The task is to find the biaxial strain in the (110) plane that gives Si (diamond) a band gap of 0.63 eV, to within 0.01 eV. The band gap is calculated with rVV10 in VASP 6.6.1. Only the settings 0, +0.75, +1.5 and +2.25 % can be computed.

We begin at 0 %. The result is 0.69 eV.
With the first run at the edge of the range and its value too high, one side of the range is closed. The next run is at +1.5 %. Its value is 0.58 eV.
The last two runs define a straight line. It meets the target at roughly +0.82 %, so the next run is at +0.75 %. The value is 0.63 eV.
The result falls within the tolerance around the target. The search is complete after three runs.